# Searching among crystals of two elements for a chosen linear thermal expansion coefficient at 300 K

Among 14 crystals of two elements, the task is to identify a crystal whose linear thermal expansion coefficient at 300 K equals 41.6 ×10⁻⁶/K within 0.8 ×10⁻⁶/K. Each candidate in turn is calculated with LDA in VASP. Earlier calculations provide the bulk modulus of each candidate, and the table below summarises them.

```
candidate	structure	bulk modulus (GPa)
GaP	zinc blende	89.7
NbB2	P6/mmm	314.4
MgAg	CsCl type	82.0
CaO	rock salt	129.9
HfIr3	Cu3Au type	326.0
ScN	rock salt	228.9
BaS	rock salt	51.0
CaTe	rock salt	44.5
ScSe	rock salt	99.0
Na3Sb	Fm-3m	26.1
Na2S	antifluorite	33.7
AlSb	zinc blende	56.1
CaCl2	fluorite	50.1
ScS	rock salt	118.9
```

The choice was guided by a trend seen in earlier results for crystals of two elements, namely that a higher bulk modulus mostly comes with a smaller linear thermal expansion coefficient at 300 K. Starting with ScS, the calculated linear thermal expansion coefficient at 300 K is 11.2 ×10⁻⁶/K. This is too low, so a crystal with a lower bulk modulus is tried next: Na3Sb, whose bulk modulus is 26.1 GPa. It gives 41.8 ×10⁻⁶/K. With this result the search is complete: this crystal is the one that was looked for, and it took two runs to find it.